Solving for the strain along [0001] under uniaxial stress at which CrSi2 (P6_422) reaches a target minimum direct gap

Task: find the strain along [0001] under uniaxial stress that brings the minimum direct gap of CrSi2 (P6_422) to 0.822 eV. The result may deviate by 0.004 eV. We compute with r2SCAN in the unnamed code. We can run the calculation at -1.2, 0, +1.2 and +2.4 %, and at no other setting.

At 0 %, the first run yields 0.792 eV. This is too low. One run does not show which way to go. A second run at +2.4 % gives 0.850 eV. From the last two runs, a straight line gives about +1.2 %. We take +1.2 %, the nearest setting. It returns 0.821 eV. The result is close enough to 0.822 eV. No further run is needed.

Each run described above appears once in the next table. The rows follow the order of the calculations.

```
strain (%)  minimum direct gap (eV)
0                             0.792
2.4                           0.850
1.2                           0.821
```